## InNi2Bi (P4mm): reaching a target Fermi velocity by varying the pressure

Question: at which pressure does the Fermi velocity of InNi2Bi (P4mm) reach 5.90 ×10⁵ m/s, within 0.04 ×10⁵ m/s? Calculations with r2SCAN in the unnamed plane-wave code answer it. Runs are available only at 0, 4, 8, 12 and 16 GPa.

Run 1 at 0 GPa gives 5.30 ×10⁵ m/s. Since the first value was too low and came from an end setting, the search can only move one way. It moves to 8 GPa, which gives 5.76 ×10⁵ m/s. The last two runs, joined by a straight line, point to about 10.4 GPa. The closest available setting is 12 GPa, which gives 5.92 ×10⁵ m/s. This is within the tolerance. The search ends.